It is to be determined at which strain along [0001] under uniaxial stress the volume per atom of ZrSiC2 (R3m) reaches 13.34 Å³, within 0.01 Å³. This is answered by calculations with PET-MAD-S 1.6+D3(BJ) in UPET. Calculations can be performed only at 0, +0.75, +1.5 and +2.25 %.

A first calculation at 0 % yields 13.25 Å³. The next setting is +1.5 %, since the value so far is too low and stretching a crystal usually gives it more volume. The run with +1.5 % returns 13.35 Å³. This result is accepted as within the tolerance, and the search is concluded. If the results are interpolated, a value of exactly 13.34 Å³ corresponds to a setting of about +1.350 %.